Task: find the share of Al replaced by Cu at which Al (fcc) has a Young's modulus of 145.34 GPa, within 4.00 GPa. The runs use PBEsol in VASP. Runs are possible only at 0, 25, 75 and 100 %.

The calculation at 0 % comes first. It gives 79.54 GPa.

The first value was too low, and it came from an end setting. Only one direction is open. The next run uses 75 % and gives 143.53 GPa.

That is close enough. The search took two runs.